This search asks at which share of As replaced by P Ca2Si2As3Br3 (Cm) reaches a formation energy of −0.7034 eV/atom, within 0.0010 eV/atom. VASP 6.6.1 with PBEsol supplies the values. The available runs use 0, 33.3, 66.7 and 100 %, and nothing lies in between.

We start at 66.7 % and obtain −0.7056 eV/atom. This is too low, and a single run does not show which way to go. A second run at 0 % gives −0.6904 eV/atom. Since the results at 0 % and 66.7 % bracket the target, we try 33.3 %, which lies between them, and obtain −0.7006 eV/atom. No available setting meets the target of −0.7034 eV/atom. The neighbouring settings 33.3 % and 66.7 % bracket it, yet both miss the tolerance. Of the two, 66.7 % comes closest at −0.7056 eV/atom, and a linear interpolation places the target near 52 %.